Finding a crystal with a given maximum zone-centre phonon frequency without LO shift among crystals that contain tellurium

Among 11 crystals that contain tellurium, we looked for one with a maximum zone-centre phonon frequency without LO shift of 248.59 cm⁻¹, allowing 5.00 cm⁻¹, and evaluated the candidates one by one with PET-OMat-S+D3(BJ) in UPET 0.3.1. For each candidate the volume per atom is already known from earlier calculations:

| candidate | volume per atom (Å³) |
|---|---|
| Cd4Te2SeS (R3m) | 30.6 |
| CdCu2SnTe4 (I-42m) | 29.6 |
| GaInTeSe (Cm) | 30.3 |
| InSb3Te4Se2 (Pm) | 29.2 |
| AlAuTeSe (Pmm2) | 23.8 |
| WMoTe2S2 (Cm) | 21.4 |
| Hg4TeS3 (P-4m2) | 28.1 |
| Zn4TeSe3 (P-43m) | 24.0 |
| HgPbTe2 (P3m1) | 37.5 |
| Sb4Te3Se2S (Cm) | 28.5 |
| BiSbTe3 (R3m) | 32.9 |

For crystals that contain tellurium, earlier results show a lower maximum zone-centre phonon frequency without LO shift mostly where the volume per atom is larger, so this trend guides the search. The first candidate is Sb4Te3Se2S, whose maximum zone-centre phonon frequency without LO shift comes out as 210.66 cm⁻¹. As this falls short of the target, we moved to Hg4TeS3, a crystal with a smaller volume per atom (28.1 Å³), which gives 248.57 cm⁻¹. At 248.57 cm⁻¹, Hg4TeS3 meets the target, which completes the search.